A search for a target minimum direct gap of GaP (zinc blende) by adjusting the biaxial strain in the plane normal to [111]

At which biaxial strain in the plane normal to [111] does the minimum direct gap of GaP (zinc blende) come to 1.38 eV, within 0.02 eV? This is answered with calculations using PBEsol in the unnamed plane-wave code. At settings other than -0.42, 0, +1.67 and +2.08 %, no runs could be done.

The first run, at -0.42 %, gives 1.83 eV. With the first run at the limit of the range and its value too high, only the settings on the far side were left to try. +1.67 % came next and gave 1.45 eV. A linear estimate from the last two runs puts the target at about +2.06 %, so the next run is at +2.08 %, the nearest setting available. It gives 1.37 eV. This meets the target within the tolerance, which ended the search.